At which strain along [0001] under uniaxial stress does the transverse strain of RbCa4AsO3 (P-6m2) come to 0.15 %, to within 0.02 %? Calculations with PBE in VASP 6.6.1 are used to answer this. Calculations are available only at the following settings: -1.6, -0.8, +0.8 and +1.6 %.

The first run, at −0.8 %, gives 0.08 %. So far the result is too low. It is known that a crystal that is stretched in one direction usually shrinks across it. The search therefore moves to −1.6 %, which yields 0.16 %. This is close enough to the target of 0.15 % to satisfy the tolerance. The search therefore ends, having required two runs.